Among 13 crystals that contain oxygen, one with a band gap of 6.52 eV is sought. The tolerance is 0.20 eV. Candidates are calculated one after another with r2SCAN+rVV10 in VASP. Before these calculations, all structures were relaxed with LDA.

For every candidate, the mean atomic mass is already known. It is given in the table below.

```
candidate    structure  mean atomic mass (u)
VWO4              Cmmm                    50
Ge3SnO8           C2/m                    39
K2TaNbO6        P4/mmm                    45
WO2             rutile                    72
KNO3              Pnma                    20
ZrNbO4            P2_1                    41
Li2TaNbO6         C2/m                    38
Sr2ZrHfS4O2       C2/m                    61
ZnO           P4_2/mnm                    41
Ba4Zr3TaO12      Im-3m                    60
SiO2            rutile                    20
WTeSe3O3          Cmm2                    75
TiGeO4            Immm                    31
```

Among crystals that contain oxygen, a higher mean atomic mass mostly goes with a smaller band gap. The search uses this to pick candidates.

Candidate 1 is Sr2ZrHfS4O2, with a band gap of 1.21 eV. This is below the target. The next crystal is SiO2, whose mean atomic mass of 20 u is lower. It gives 6.61 eV. The tolerance is met. The search ends after two runs.